The question here is at which strain along [001] under uniaxial stress the minimum direct gap of SnO2 (rutile) reaches 0.746 eV, within 0.020 eV. Calculations with PBE in VASP are used to answer it. Calculations are available only at the following settings: -3, -1.5, 0, +1.5 and +3 %.

At 0 %, the first run gives 0.638 eV. Since the result is too low and one point says nothing about the trend, we add a run at +3 %. It gives 0.422 eV.

From a linear estimate based on the last two runs, the target should be reached near -1.5 %. The closest setting we can use is -1.5 %, and it yields 0.749 eV. The result lies within the tolerance of the target value, so no further runs are needed.

It is useful to see these runs side by side, so the table below repeats each of them in the order in which it was made.

<table>
<tr><th>strain (%)</th><th>minimum direct gap (eV)</th></tr>
<tr><td>0</td><td>0.638</td></tr>
<tr><td>3</td><td>0.422</td></tr>
<tr><td>-1.5</td><td>0.749</td></tr>
</table>